Which of 10 crystals with the half-Heusler structure has a formation energy of -0.88 eV/atom, within 0.04 eV/atom? To find out, we calculate the formation energy with r2SCAN in the unnamed plane-wave code, one candidate at a time. Earlier calculations already give the volume per atom of each candidate, as listed in the following table.

| candidate | volume per atom (Å³) |
|---|---|
| ScPdSb | 21.26 |
| CuGeAs | 17.61 |
| VCoSi | 12.98 |
| PdRuGe | 15.84 |
| LaPdSn | 26.93 |
| NiGeAs | 15.97 |
| ScAuSn | 22.51 |
| PdPtSi | 15.34 |
| HfRhSb | 20.50 |
| DyNiSb | 21.09 |

To choose among the candidates, we relied on a trend seen in earlier results for crystals with the half-Heusler structure: a larger volume per atom mostly goes with a lower formation energy. The calculation for NiGeAs, the first candidate, gives -0.07 eV/atom. That lies above the target, so we move to ScAuSn, which has a larger volume per atom of 22.51 Å³. The calculation gives -0.87 eV/atom. This is the crystal we were looking for, so the search ends here after two runs.